# Adjusting biaxial strain in the (110) plane to reach a target density for ZrGeO4 (I-4m2)

PBEsol+D3(BJ)-ATM calculations in the unnamed code are used to find the biaxial strain in the (110) plane at which ZrGeO4 (I-4m2) has a density of 5.060 g/cm³, to within 0.009 g/cm³. Only the settings 0, +1.5, +3 and +4.5 % are open for runs.

The first run, at 0 %, gives 5.124 g/cm³. Current value: too high. It is known that stretching a crystal usually lowers its density. This points to +3 % as the next setting, and it gives 5.004 g/cm³. From a linear estimate, the target lies at about +1.6 %. Running the nearest setting, +1.5 %: 5.062 g/cm³. That is near enough to 5.060 g/cm³, so the search ends after three runs.

The table gives every run in the order it was carried out.

```
strain (%),density (g/cm³)
0,5.124
3,5.004
1.5,5.062
```